## ScAlGa2O6 (P1): setting the volume per atom by biaxial strain in the (100) plane

We want to know at what biaxial strain in the (100) plane the volume per atom of ScAlGa2O6 (P1) comes to 10.933 Å³, give or take 0.007 Å³. To find out, we run PBEsol in the unnamed plane-wave code. The settings we are able to run are 0, +0.5, +1 and +1.5 %, and no others.

The first setting is +0.5 %, which gives 10.835 Å³. We know that stretching a crystal usually gives it more volume. With the current value too low, that points towards +1 %, and the run there gives 10.884 Å³. Fitting a straight line to the last two points gives about +1.50 %. The closest setting we can use is +1.5 %, with a result of 10.934 Å³. This value is close enough to the target, and we stop after three runs.